Searching films with (001) faces that contain iodine for a chosen ionisation energy

In this example we search 13 films with (001) faces that contain iodine for one with an ionisation energy of 4.81 eV, within 0.05 eV. Each candidate's ionisation energy is calculated in turn with PBEsol in GPAW 26.7.0.

Earlier calculations provide the following values of the band gap for the candidates.

| candidate | crystal structure | film | band gap (eV) |
|---|---|---|---|
| In3Tl2I5(001) | – | 12 Å, Tl at the surface | 1.475 |
| CsI3(001) | Pnma | 10.1 Å | 1.882 |
| Na2Li3I5(001) | – | 15 Å, Na at the surface | 4.070 |
| KNa2I3(001) | – | 10 Å, Na at the surface | 3.475 |
| Rb2KI3(001) | – | 10 Å, Rb at the surface | 3.985 |
| Cd2P3I(001) | C2/c | 7.4 Å | 0.259 |
| Li3Cu2I5(001) | – | 15 Å, Cu at the surface | 0.561 |
| BaI2(001) | Pnma | 5.3 Å | 4.111 |
| PtI2(001) | P2_1/c | 13.4 Å | 0.599 |
| Li3Ag2I5(001) | – | 15 Å, Ag at the surface | 0.830 |
| Cs2KI3(001) | – | 10 Å, Cs at the surface | 3.786 |
| In3Au2I5(001) | – | 12 Å, Au at the surface | 1.070 |
| LiI(001) | rock salt | 5.9 Å | 4.241 |

In earlier results for films with (001) faces that contain iodine, the band gap and the ionisation energy mostly rise together, with a larger band gap going with a higher ionisation energy. This tells us which candidate to pick. First, Rb2KI3(001): the calculation gives 5.46 eV. Too high. Following the rule of thumb, we move to a smaller band gap and try CsI3(001) (1.882 eV), which gives 5.92 eV. For CsI3(001), the result moved away from the target, not towards it. The band gap clearly does not tell the whole story, so the search goes on. Since the value is too high, we look for a smaller band gap. Li3Cu2I5(001) has 0.561 eV, and its result is 4.99 eV. A linear estimate from the last two results suggests a band gap of about 0.305 eV. Among those left, Cd2P3I(001) is nearest at 0.259 eV. Its result is 4.80 eV. The result is near enough to 4.81 eV, and this crystal is the one we wanted.